The aim was to find which of 14 crystals of four elements had a formation energy of −2.060 eV/atom, within 0.100 eV/atom. The formation energy was calculated for one candidate at a time with PBEsol in Quantum ESPRESSO.

The mean atomic mass of each candidate was already known and is listed below.

```
candidate           mean atomic mass (u)
KNa3Br2O (Immm)                    40.55
Sr4IrRuO8 (C2/m)                   55.13
CsGaRe2O6 (P4/mmm)                 67.10
Hf2NbCN2 (Immm)                    81.65
Cu2GeSe2S (Imm2)                   64.95
Hf4SiGeN8 (C2/m)                   66.20
Sc4AlInN6 (Cm)                     33.81
Hf2TiNbSi4 (Pmmm)                  76.26
InFeH2O4 (Amm2)                    29.58
TaNb2VN4 (R-3m)                    59.22
La3YTi4O12 (Im-3m)                 44.45
Li2VAlO4 (Pmmn)                    19.48
Li8GeSnO8 (Amm2)                   20.83
CaZr2PbO6 (P4mm)                   52.57
```

For crystals of four elements, earlier results indicated that the formation energy was mostly higher when the mean atomic mass was higher. Candidates were picked on that basis.

Candidate 1, Sc4AlInN6, gave a formation energy of −1.530 eV/atom. Above target, so the search moved to a lower mean atomic mass: Li8GeSnO8 (20.83 u) gave −1.976 eV/atom. The match was found here, after two runs.